The question was at which biaxial strain in the (001) plane the mean nearest-neighbour distance of ZnTe (zinc blende) reached 2.657 Å, within 0.001 Å. It was answered with PET-OMAD-S calculations in UPET. Runs were available for 0, +1.2, +2.4 and +3.6 %, and only for these.

At 0 %, the starting point, the result was 2.630 Å. The result up to this point was too low, and stretching a crystal usually moves its atoms apart. The search accordingly moved to +2.4 %, where the value was 2.649 Å. From the last two runs, a linear estimate placed the target near +3.4 %. Since +3.6 % was the closest available setting, it was used, giving 2.657 Å. With this the target of 2.657 Å was met within the tolerance, and the search stopped.